The task: find the biaxial strain in the (001) plane that gives MnNi3 (Cu3Au type) a volume per atom of 11.07 Å³, within 0.01 Å³. We calculate with MEAM in LAMMPS. Our data set gives results at -2.25, -1.5, -0.75 and 0 % only.

Run one uses 0 % and yields 11.29 Å³.

Our current result is too high. Because stretching a crystal usually gives it more volume, we choose -1.5 % next. That run gives 11.15 Å³.

The last two runs give a linear estimate of about -2.36 %. We choose -2.25 %, the closest setting, and find 11.08 Å³.

This meets the target of 11.07 Å³. The search ends.